### Screening of crystals that contain aluminium for a target band gap

This section searches 12 crystals that contain aluminium for a band gap of 1.47 eV within 0.20 eV, calculating one candidate at a time with PBE in GPAW 26.7.0. Earlier calculations provide the mean nearest-neighbour distance for all candidates. These values are collected below.

| candidate | structure | mean nearest-neighbour distance (Å) |
|---|---|---|
| AlB5N6 | R3 | 1.5973 |
| Cs3NbAl2C3 | P-62m | 2.5569 |
| Al2CuPt | P3m1 | 2.5606 |
| AlB2P3 | R32 | 1.9469 |
| La2AlFeO6 | P4/mmm | 2.0679 |
| Al2InSb2As | Imm2 | 2.5865 |
| Al2InBN4 | P3m1 | 1.8020 |
| KAlF4 | I-4m2 | 1.9004 |
| ScAl | CsCl type | 2.9252 |
| Nb3AlC2 | P6_3/mmc | 2.3051 |
| ScAl2InN4 | Ama2 | 1.9610 |
| CsLaAl2As2 | Pm | 2.8368 |

Within crystals that contain aluminium, those with a larger mean nearest-neighbour distance have in earlier results mostly shown a smaller band gap. The next candidate is chosen with this in mind.

The first calculation, for La2AlFeO6, yields a band gap of 0.00 eV. The result falls short of the target. The next candidate is therefore Al2InBN4, whose mean nearest-neighbour distance is smaller at 1.8020 Å. Its result is 1.11 eV. A straight line through the last two results places the target at a mean nearest-neighbour distance of about 1.7158 Å. Of the remaining candidates, AlB5N6 comes nearest (1.5973 Å), and it gives 5.23 eV. For the target of 1.47 eV, the required mean nearest-neighbour distance lies between 1.5973 Å and 1.8020 Å, as follows from the results collected and the rule applied in the search. No untried candidate has a mean nearest-neighbour distance within these bounds, so the search closes with no match. The closest result was that of Al2InBN4, 1.11 eV.